Which of 10 crystals of space group P4/mmm has a maximum zone-centre phonon frequency without LO shift of 577.8 cm⁻¹, to within 20.0 cm⁻¹? To answer this, the maximum zone-centre phonon frequency without LO shift is calculated for one candidate at a time, with WC in SIESTA 5.4.2.

The following table shows the volume per atom of the candidates, as found in earlier calculations.

| candidate | volume per atom (Å³) |
|---|---|
| TiIn | 18.712 |
| MgRu | 15.299 |
| Ca2ZrSnO6 | 13.521 |
| Al2CoCu | 12.198 |
| SnSb | 28.845 |
| NaAgO | 15.412 |
| ZrTiSn2O6 | 13.108 |
| TiTaCN | 10.303 |
| CsPbBr2Cl | 39.309 |
| ZrTiN2 | 10.814 |

Earlier results for crystals of space group P4/mmm show that those with a larger volume per atom mostly have a lower maximum zone-centre phonon frequency without LO shift. This guides the choice of the next candidate.

Starting with TiIn, we obtain a maximum zone-centre phonon frequency without LO shift of 238.9 cm⁻¹. The result is below the target. We therefore move to a smaller volume per atom and take TiTaCN (10.303 Å³), which gives 626.9 cm⁻¹. Assuming a straight line through the last two results gives an estimated volume per atom of 11.367 Å³. Of the candidates still open, ZrTiN2, with 10.814 Å³, is closest. It gives 579.7 cm⁻¹. Since this agrees with 577.8 cm⁻¹, the crystal sought has been found, after three runs.